The goal is to find the biaxial strain in the (111) plane that gives Fe5Co3 (Im-3m) a density of states near the Fermi level of 0.494 states/eV per atom, within 0.006 states/eV per atom. Calculations with PBEsol in VASP 6.6.1 are used for this. The set of possible settings is -3, -1.5, 0, +1.5 and +3 %, and no others can be run.

The search begins at +1.5 %. Here the result is 0.470 states/eV per atom. So far the value is too low. A single run cannot show the direction. The next run is at +3 %. It gives 0.458 states/eV per atom. Following a straight line through the last two points, the target lies near -1.5 %. The next run is therefore at -1.5 %. It gives 0.520 states/eV per atom. A linear estimate from the last two runs puts the target near +0.4 %. The closest setting I can use is 0 %. The result there is 0.492 states/eV per atom. This result is within the tolerance of the target. The search ends here.

The runs described so far are listed below. The first run is at the top.

<table>
<tr><th>strain (%)</th><th>DOS within 0.2 eV of the Fermi level (states/eV per atom)</th></tr>
<tr><td>1.5</td><td>0.470</td></tr>
<tr><td>3</td><td>0.458</td></tr>
<tr><td>-1.5</td><td>0.520</td></tr>
<tr><td>0</td><td>0.492</td></tr>
</table>